## YPtSb (half-Heusler): band gap as controlled by pressure

Target: a band gap of 0.397 eV ± 0.007 eV for YPtSb (half-Heusler). The setting varied is pressure, and each run is a PBEsol calculation in Quantum ESPRESSO 7.5. The available settings are limited to 0, 0.5, 1, 1.5 and 2 GPa.

The first run, at 0 GPa, gives 0.360 eV.

An undershoot at the very first run, which used the outermost setting, leaves a single direction open. Moving one step in that direction, to 1 GPa, gives 0.430 eV.

The last two runs, joined by a straight line, point to about 0.53 GPa. Taking the nearest available setting, 0.5 GPa, gives 0.396 eV.

That lies close enough to 0.397 eV, and the search stops after three runs.